On the biaxial strain in the (001) plane required for a specified volume per atom in ScPb2SbO6 (Fm-3m)

This section seeks the biaxial strain in the (001) plane for which ScPb2SbO6 (Fm-3m) attains a volume per atom of 13.225 Å³, allowing a deviation of 0.040 Å³. The volume per atom is calculated with PBEsol using Quantum ESPRESSO. Runs were possible at 0, +1.5, +3 and +4.5 % only, and the discussion below is confined to these settings.

A first run is made at +3 %, yielding 13.798 Å³. At 0 %, the calculation gives 13.243 Å³. This setting was selected because the preceding value was too high and because stretching a crystal usually gives it more volume. The deviation from the target is within the tolerance. The search is accordingly complete after two runs.